Which of 11 crystals of space group P4mm that contain tellurium has a volume per atom of 24.2 Å³, within 0.5 Å³? The volume per atom is calculated for one candidate at a time. The calculations use PET-MAD-S 1.6 in UPET 0.3.1.

Each candidate comes with a known mean atomic mass. The values are listed here.

| candidate | mean atomic mass (u) |
|---|---|
| Pb2TeSe | 155.2 |
| Li2Ag2TeSe | 72.7 |
| ScGe2SbTe2 | 94.5 |
| BaPd2TeC | 98.0 |
| ZnSn2Pb2Te5 | 135.5 |
| CrTeO6 | 34.4 |
| CdSn2Pb2Te5 | 140.2 |
| K2Ag2TeSe | 83.4 |
| HgSn2Pb2Te5 | 149.0 |
| Zn4PtTe4Se | 104.6 |
| Cs2Na2TeS | 78.6 |

Earlier results for crystals of space group P4mm that contain tellurium show a trend. Those with a higher mean atomic mass mostly have a larger volume per atom. This guides the choice.

The first calculation is for Pb2TeSe. It gives a volume per atom of 33.0 Å³. Too high. The next candidate needs a lower mean atomic mass. That is Zn4PtTe4Se, at 104.6 u. Its result is 24.1 Å³. This crystal meets the target of 24.2 Å³. The search is complete.